Using the unnamed code with r2SCAN+rVV10, we calculate the density of 12 crystals of space group P-1 one at a time, until one reaches 6.54 g/cm³ within 0.20 g/cm³.

Below, the candidates are listed with their mean atomic mass, which we know beforehand.

```
candidate   mean atomic mass (u)
PTeH2C8F3                     21
H5C9SClO                      12
ZrHfSe6                       93
Ba2LaRuO6                     61
H5SeC9ClO                     14
H2C6S2I2O                     31
H12C11S                        7
KLi3PbO4                      37
ZrHf3O8                       63
H3C4S2NO                      13
H2C9S2I2N2                    27
TeH5C5N3                      17
```

To choose among the candidates, we use a trend seen in earlier results for crystals of space group P-1: those with a higher mean atomic mass mostly show a higher density.

The first candidate is PTeH2C8F3, and its density comes out as 2.64 g/cm³. The result is below the target. We therefore choose a candidate with a higher mean atomic mass, namely Ba2LaRuO6 at 61 u, and obtain 6.53 g/cm³. That matches the target of 6.54 g/cm³, so this is the crystal we wanted, and the search is complete after two runs.